The target is an in-plane stress of 6.4 GPa (within 0.7 GPa) for Sr2ZrHfO6 (P4/mbm). Calculations with PET-OMAD-S in UPET locate the required biaxial strain in the (001) plane. Within this study, simulations are restricted to -2.4, -1.2, +1.2 and +2.4 %.

Starting from -1.2 %, the result is -3.6 GPa. Physical reasoning sets the next step: more stretching needs more tensile stress. As the value is too low, the search continues at +2.4 % and obtains 6.4 GPa. Since this matches the target of 6.4 GPa within the tolerance, no further runs are needed.